Locating the biaxial strain in the (001) plane at which GeSnO4 (I4_1md) attains a target volume per atom

For GeSnO4 (I4_1md), we seek the biaxial strain in the (001) plane that yields a volume per atom of 11.19 Å³ to within 0.03 Å³, by means of PET-MAD-S 1.6 calculations in UPET 0.3.1. No settings other than -1.5, 0, +1.5 and +3 % were included in the calculations.

At 0 %, the first run returns 10.72 Å³.
The present value is too low. Because stretching a crystal usually gives it more volume, the appropriate next setting is +3 %, and this yields 11.19 Å³.
The target is reproduced within the tolerance, and the search terminates at this point.